## Identification of a crystal with a target lattice parameter a among crystals with the zinc-blende structure

Which of the 11 crystals with the zinc-blende structure has a lattice parameter a of 4.3730 Å? A result within 0.0600 Å is accepted, and the lattice parameter a is obtained for each candidate separately from revPBE calculations in GPAW. Below, each candidate is listed together with its known mean atomic mass.

```json
[
  {"candidate": "TaC", "mean atomic mass (u)": 96},
  {"candidate": "GeSn", "mean atomic mass (u)": 96},
  {"candidate": "SiC", "mean atomic mass (u)": 20},
  {"candidate": "InSb", "mean atomic mass (u)": 118},
  {"candidate": "HfC", "mean atomic mass (u)": 95},
  {"candidate": "InAs", "mean atomic mass (u)": 95},
  {"candidate": "GaP", "mean atomic mass (u)": 50},
  {"candidate": "ZrAs", "mean atomic mass (u)": 83},
  {"candidate": "MgO", "mean atomic mass (u)": 20},
  {"candidate": "InP", "mean atomic mass (u)": 73},
  {"candidate": "SnC", "mean atomic mass (u)": 65}
]
```

For crystals with the zinc-blende structure, earlier results indicate that the lattice parameter a is mostly larger where the mean atomic mass is higher. This trend is used in choosing the next candidate. The search is begun with InAs, for which 6.2255 Å is obtained. This is too high, so a crystal with a lower mean atomic mass is taken next: SiC, whose mean atomic mass is 20 u. It gives 4.4050 Å. This crystal is therefore the one sought, and the search is ended.